A search among crystals of space group R-3m for a prescribed elastic constant C11

This study searches 13 crystals of space group R-3m for an elastic constant C11 of 215.74 GPa within 20.00 GPa. Each candidate is evaluated in turn with PBEsol as implemented in the unnamed code.

The table below gives the mean nearest-neighbour distance of each candidate, taken from previous calculations.

```
candidate  mean nearest-neighbour distance (Å)
Sc2AsO                                    2.40
NiAg                                      2.66
ScHfN2                                    2.24
YHfN2                                     2.29
LaHfN2                                    2.34
ZrW3C4                                    2.18
Ta2Re3                                    2.72
LaZrN2                                    2.36
InAgS2                                    2.66
SiC4                                      1.60
Sc4InN5                                   2.24
TaNiSi4                                   2.35
Ta3Mo2                                    2.74
```

In the case of crystals of space group R-3m, earlier work shows that a larger mean nearest-neighbour distance is largely associated with a lower elastic constant C11, and the search is steered accordingly.

We begin with SiC4, for which the elastic constant C11 is 652.71 GPa. The result is above the target, so Sc2AsO, with a larger mean nearest-neighbour distance of 2.40 Å, is calculated next and gives 185.91 GPa. From a linear estimate through the last two points, the target should lie at a mean nearest-neighbour distance of approximately 2.35 Å. We therefore calculate TaNiSi4 (2.35 Å), the nearest remaining candidate, obtaining 226.75 GPa. This crystal therefore meets the criterion of 215.74 GPa, and the search concludes after three runs.